The density of MnFe7 (P2/m) is to be brought to 8.10 g/cm³, within 0.02 g/cm³, by choice of the biaxial strain in the (001) plane. Runs at several settings are calculated with PET-OMat-S in UPET 0.3.1. The runs are restricted to 0, +1, +2 and +3 %.

At 0 %, a value of 8.21 g/cm³ is found in the first run. It is known that stretching a crystal usually lowers its density. With the current value too high, the search was therefore moved to +2 %, which gave 8.00 g/cm³. The linear estimate from the last two runs is about +1.0 %. At +1 %, the closest setting available, 8.10 g/cm³ is obtained. Since the tolerance is satisfied, the search stops at this point, after three runs.